At which biaxial strain in the (001) plane does the strain normal to the plane of SiGeN2O (P2_1) reach -0.674 %, within 0.100 %? We answer this with PBEsol calculations in Quantum ESPRESSO 7.5. The choice of settings is limited to -2.4, -1.2, +1.2 and +2.4 %.

A first run at -1.2 % returns 0.654 %. It is known that a crystal that is stretched in a plane usually gets thinner across it. The value so far is too high, so the next run uses +1.2 %, with a result of -0.723 %. This meets the target of -0.674 % within the tolerance, and the search stops.